Adjusting biaxial strain in the (010) plane to reach a chosen volume per atom in Cu2AuPd6Sn3 (Pmmm)

The question is at which biaxial strain in the (010) plane the volume per atom of Cu2AuPd6Sn3 (Pmmm) comes to 16.263 Å³, within 0.010 Å³. The runs use SevenNet-0 in SevenNet. The choice of setting is limited to -2.25, -1.5, -0.75 and 0 %.

First run at -2.25 %. Result: 16.112 Å³.

Result so far: too low. From physics, stretching a crystal usually gives it more volume. The search therefore continues with -1.5 %, which gives 16.189 Å³.

Drawing a straight line through the last two results points to about -0.78 %. The next run is at -0.75 %, the nearest possible. It gives 16.264 Å³.

The target 16.263 Å³ is met within the tolerance. The search ends here.